# Controlling the density of TiAs (rock salt) by biaxial strain in the (001) plane

For TiAs (rock salt), we seek the biaxial strain in the (001) plane at which the density comes to 5.81 g/cm³ within 0.02 g/cm³, using PET-OMat-S calculations in UPET. Calculations are available only at -4.5, -3, -1.5 and 0 %, so the answer must be chosen from these settings.

At -4.5 %, the starting point, the result is 6.29 g/cm³.

Because stretching a crystal usually lowers its density, a value that is too high calls for a move to -3 %. That setting gives 6.13 g/cm³.

A linear estimate places the target at about 0.0 %. At 0 %, the nearest available setting, the result is 5.82 g/cm³.

With this result inside the tolerance, the search stops.